This memo records a search for the thickness of a hydrogen-capped film with (001) faces at which Sn (diamond) reaches a band gap of 0.324 eV, give or take 0.060 eV. All runs use revPBE in SIESTA 5.4.2. Only the following settings can be run: 5, 6.6, 8.3 and 10 Å.

Starting point: 6.6 Å, with a result of 0.953 eV. Too high. A single run gives no direction, so I added a run at 8.3 Å and got 0.718 eV. That step went the right way but not far enough, so I moved on to 10 Å. It gives 0.355 eV. That meets the target within tolerance. I ended the search after three runs.